### A target bulk modulus among crystals that contain vanadium

Which of 10 crystals that contain vanadium has a bulk modulus of 343.01 GPa, within 8.00 GPa? We calculate the bulk modulus one candidate at a time with PET-OMat-S in UPET.

We start from the formation energy of each candidate, known from earlier calculations:

```
candidate         formation energy (eV/atom)
Ta4VC5 (R-3m)                         -0.591
TiVMoN3 (P3m1)                        -1.003
VPd3Pt2Si3 (Pm)                       -0.584
Ta3VN2 (P3m1)                         -0.847
V3Mn3SnPb (P3m1)                       0.130
TaV2N3 (P-6m2)                        -1.167
ScV2BrN2 (P-6m2)                      -0.961
V3NiSi4 (R3)                          -0.427
Ti3VSi8 (Cm)                          -0.490
VWSi (P-62m)                          -0.277
```

We choose candidates with one rule in mind: in earlier results for crystals that contain vanadium, those with a higher formation energy mostly had a lower bulk modulus.

1. For VWSi, the first crystal calculated, the bulk modulus is 216.09 GPa.
2. That's too low, so next is a crystal with a lower formation energy: Ta3VN2, at -0.847 eV/atom. It gives 246.97 GPa.
3. Because the result is too low, TaV2N3 is calculated next. Its formation energy of -1.167 eV/atom is lower, and it yields 338.16 GPa.

The value is within the tolerance, so the search ends with this crystal after three runs.